### Mean nearest-neighbour distance as a selection criterion for crystals of two elements

This entry seeks a crystal with a mean nearest-neighbour distance of 2.7011 Å, within 0.0400 Å, among 13 crystals of two elements. Each candidate is calculated in turn with rSCAN, using VASP.

The known mean atomic masses of the candidates are as follows.

<table>
<tr><th>candidate</th><th>mean atomic mass (u)</th></tr>
<tr><td>W2Mo3 (R-3m)</td><td>131.1</td></tr>
<tr><td>HfAu (P4/nmm)</td><td>187.7</td></tr>
<tr><td>Lu2O3 (P-3m1)</td><td>79.6</td></tr>
<tr><td>YZn (CsCl type)</td><td>77.1</td></tr>
<tr><td>TiO2 (P3_121)</td><td>26.6</td></tr>
<tr><td>Ru3W (P6_3/mmc)</td><td>121.8</td></tr>
<tr><td>MgTe (zinc blende)</td><td>76.0</td></tr>
<tr><td>ZnF2 (rutile)</td><td>34.5</td></tr>
<tr><td>Si3Ge (P3m1)</td><td>39.2</td></tr>
<tr><td>ScN (rock salt)</td><td>29.5</td></tr>
<tr><td>PtP2 (Pa-3)</td><td>85.7</td></tr>
<tr><td>SiO2 (Ima2)</td><td>20.0</td></tr>
<tr><td>Ag3Pt (P2/m)</td><td>129.7</td></tr>
</table>

For crystals of two elements, earlier calculations indicate that the mean nearest-neighbour distance is mostly larger where the mean atomic mass is higher. The selection of candidates follows this trend.

Lu2O3 is taken first. Its mean nearest-neighbour distance is 2.2237 Å. The result falls short of the target. The next candidate is therefore W2Mo3, whose mean atomic mass is higher at 131.1 u, and it yields 2.7038 Å. This crystal meets the target within the tolerance and is the one sought, found after two runs.